This search looks for the thickness of a film with (100) faces at which the density of states near the Fermi level of MnAlGe (P4/nmm) comes to 0.64 states/eV per atom, within 0.01 states/eV per atom. Each run uses PBEsol in Quantum ESPRESSO. Only the values 3.8, 5.8, 7.7 and 9.6 Å can be sampled in the calculations.

The starting point is 3.8 Å. It gives 0.82 states/eV per atom. Run one used the outermost setting, and the value came out too high. The remaining settings are all on one side. The search moved to 7.7 Å. This run gave 0.64 states/eV per atom. The value is within the tolerance. No further runs are needed. The search took two runs.